This workflow looks for the shear strain between [100] and [001] that brings the minimum direct gap of Ba3HfTi2O9 (P4/mmm) to 2.203 eV, with a tolerance of 0.010 eV. The calculations use r2SCAN in VASP 6.6.1. The crystal structures used here were relaxed beforehand with PBEsol. No run can be made at settings other than 0, +2.25, +4.5 and +6.75 %.

The starting point is 0 %, and the result there is 2.355 eV. With the first run at the edge of the available settings already too high, the search can only continue in one direction. It proceeds to +2.25 %, where the result is 2.290 eV. A straight line through the last two runs reaches the target at about +5.3 %. The nearest available setting is +4.5 %, which gives 2.200 eV. The search is complete after three runs, because this value is within the tolerance.